Looking for a volume per atom of 42.4 Å³ within 1.0 Å³ among 13 crystals that contain lithium, calculating one candidate at a time with revPBE+D3(BJ) in CP2K. The candidates with their known mean atomic mass:

| candidate | structure | mean atomic mass (u) |
|---|---|---|
| Li3InO2 | Cmme | 27.9 |
| Li2AlGaO4 | C2/m | 21.8 |
| LiCl | rock salt | 21.2 |
| LiS3N | R-3c | 23.4 |
| Cs2LiSbBr6 | P4/mmm | 87.4 |
| LiInO | P4/mmm | 45.9 |
| Cs2LiInI6 | P4/mmm | 114.9 |
| LiHF2 | R-3m | 11.5 |
| Cs2LiBiBr6 | P4/mmm | 96.1 |
| CsLiBr2 | P4/nmm | 74.9 |
| Cs2LiInBr6 | P4/mmm | 86.7 |
| Cs2Li2Br3Cl | P4mm | 69.4 |
| Cs2LiAsBr6 | P4/mmm | 82.7 |

The choice is guided by earlier results for crystals that contain lithium, where a higher mean atomic mass mostly came with a larger volume per atom.

We started with LiCl. Its volume per atom comes out at 15.6 Å³. That falls short. Trying a higher mean atomic mass with Cs2LiBiBr6 (96.1 u) gives 36.4 Å³. Too low, so we chose Cs2LiInI6, with a higher mean atomic mass of 114.9 u. It gives 42.6 Å³. That matches 42.4 Å³ within the tolerance, so this is our crystal.